The aim is to find the thickness of a film with (11-20) faces at which the band gap of AgHF2 (R-3m) comes to 3.676 eV, within 0.030 eV. Calculations with HSE03 in VASP are used for this. The crystal structures had been relaxed beforehand with a different method, PBEsol. The runs are restricted to the settings 3.7, 5.6, 7.4 and 9.3 Å. Intermediate values cannot be computed.

A first run is made at 7.4 Å. It gives 3.598 eV. As the value is below the target and one run cannot show the direction, the next run is at 9.3 Å. The result is 3.490 eV. Going the other way, to 5.6 Å, gives 3.694 eV. This is within the tolerance, and the search ends here.